# Finding the share of Te replaced by Se at which CdTe (wurtzite) reaches a target lattice parameter a

The goal is a lattice parameter a of 4.3132 Å for CdTe (wurtzite), within 0.0100 Å, by adjusting the share of Te replaced by Se. The runs below were done with PET-MAD-S 1.6+D3(BJ) in UPET 0.3.1. Only the following settings can be run: 0, 25, 62.5, 87.5 and 100 %.

The first calculation is at 87.5 % and yields 4.3466 Å. Since the result is too high and a single run cannot tell the direction, I checked 62.5 % as well. The result there is 4.4178 Å. Fitting a straight line to the last two runs gives roughly 99 %. Taking the nearest available setting, 100 %, the result is 4.3122 Å. That is within tolerance of the target, so the search stops here.